From a set of 9 films that contain magnesium, a crystal with an ionisation energy of 6.6 eV (tolerance 0.2 eV) is sought. The calculations are carried out with PBEsol in VASP, for one candidate at a time. The crystal structures had been relaxed with PBE before these calculations were performed. Previous calculations give the following values of the band gap for the candidates.

| candidate | crystal structure | film | band gap (eV) |
|---|---|---|---|
| MgF2(001) | Pa-3 | 5.0 Å | 5.64 |
| MgSnPb4S6(110) | P2/m | 7.2 Å | 1.36 |
| NaMgAs(001) | P4/nmm | 7.2 Å | 1.05 |
| MgCdTe2(11-20) | P3m1 | 4.6 Å | 2.52 |
| MgTi2O5(001) | Cmcm | 5.1 Å | 2.67 |
| Mg2As2O7(110) | C2/m | 15.5 Å | 3.18 |
| MgS(10-10) | P6_3mc | 10.5 Å | 0.27 |
| CaMgF4(010) | Cmmm | 14.3 Å | 5.69 |
| MgZnO2(010) | C2/m | 7.6 Å | 0.75 |

For films that contain magnesium, previous results show a tendency for the ionisation energy to be higher where the band gap is larger. This is used to guide the search.

MgZnO2(010) is taken as the starting candidate, and its ionisation energy is found to be 4.9 eV.

This lies below the target. With its larger band gap of 2.52 eV, MgCdTe2(11-20) is calculated next and gives 5.8 eV.

With the value too low, Mg2As2O7(110) is chosen next for its larger band gap of 3.18 eV. The calculation returns 7.6 eV.

The straight line defined by the last two results meets the target at a band gap of approximately 2.81 eV. The next calculation is therefore for MgTi2O5(001), whose band gap of 2.67 eV is the closest available, and it gives 6.1 eV.

After four runs, the search is closed without a result. The rule used to select candidates, taken together with the values already computed, places the required band gap between 2.67 eV and 3.18 eV. No untried candidate lies in this range. Of the crystals examined, MgTi2O5(001) came nearest, with 6.1 eV.